We search among 12 films with (0001) faces for one with a work function of 3.72 eV within 0.05 eV, computing one candidate at a time with PBEsol in VASP 6.6.1. The following table gives the mean nearest-neighbour distance of the candidates, as obtained in earlier calculations.

```
candidate	crystal structure	film	mean nearest-neighbour distance (Å)
SnBi(0001)	–	8 Å, Sn at the surface	2.96
Rh3Si2(0001)	P-3m1	10.1 Å	2.39
Mg(0001)	hcp	15.4 Å	3.18
Co2Ni3(0001)	–	10 Å, Co at the surface	2.42
Zn(0001)	hcp	7.2 Å	2.61
NiPtRh(0001)	–	13 Å, Rh at the surface	2.54
FeCo2(0001)	P-3m1	6.1 Å	2.44
Al(0001)	P6_3/mmc	7.0 Å	2.83
Al2Cu2Sn(0001)	–	10 Å, Sn at the surface	2.51
AlGaInAu2(0001)	–	13 Å, Al at the surface	2.61
TaSiGe(0001)	P3_212	8.9 Å	2.59
Pt2Sn3(0001)	P6_3/mmc	13.0 Å	2.72
```

Among films with (0001) faces, a larger mean nearest-neighbour distance has mostly gone together with a smaller work function in earlier results, and the search makes use of this. For Al(0001), the first candidate, we obtain a work function of 3.98 eV. The result lies above the target. We move to a larger mean nearest-neighbour distance and choose SnBi(0001) (2.96 Å), which yields 4.31 eV. Against the rule of thumb, SnBi(0001) takes us further from the target, so the mean nearest-neighbour distance alone does not decide. The search goes on. To lower the result, we pick Mg(0001), whose mean nearest-neighbour distance is larger at 3.18 Å. The calculation gives 3.71 eV. This crystal is the one the search looks for, and the search ends after three runs.